### Which of the crystals that contain lead had the band gap we wanted

Here the task was to find, among 13 crystals that contain lead, a crystal with a band gap of 1.532 eV (tolerance 0.100 eV). We worked through them one by one with PBEsol calculations in Quantum ESPRESSO 7.5.

From earlier calculations we already had the formation energy of each candidate, listed below.

```
candidate                  formation energy (eV/atom)
AlPb3 (Cu3Au type)                               0.16
ZrTiPb2O6 (Imm2)                                −2.45
Si5PbN8 (Pm)                                    −0.75
Zr2Ni3Pb2O8 (I4/mmm)                            −1.64
PbS (P4_2/mmc)                                  −0.13
HfPbO3 (cubic perovskite)                       −2.60
Y2ZrPbO6 (R32)                                  −2.85
Mg3Pb5O8 (Imm2)                                 −1.55
VPbO3 (cubic perovskite)                        −1.98
NbInPb2O6 (Amm2)                                −1.82
K2SnPbCl6 (P4/mmm)                              −1.42
AgPb3 (Cu3Au type)                               0.09
Nb4Co4SnPb3 (P-43m)                             −0.09
```

For crystals that contain lead, earlier results suggested that when the formation energy was higher, the band gap was mostly smaller. That steered the choice.

We started with Nb4Co4SnPb3, which gave 0.960 eV.

With the result below the target, we chose Si5PbN8, which had a lower formation energy at −0.75 eV/atom, and got 1.572 eV.

That matched the target of 1.532 eV, and the search ended after two runs.